## Strain along [100] under uniaxial stress needed for a given band gap in SiO2 (rutile)

This search looks for the strain along [100] under uniaxial stress at which the band gap of SiO2 (rutile) comes to 5.377 eV, to within 0.010 eV. PBEsol calculations, run in Quantum ESPRESSO. We can compute at -3, -2, -1 and 0 %, and at no setting in between.

At −1 % the result is 5.428 eV.

Result too high, direction unknown. At −3 %: 5.576 eV.

Drawing a line through the last two results gives about −0.3 %. At 0 % the result is 5.372 eV.

This result is close enough to 5.377 eV, and the search ends.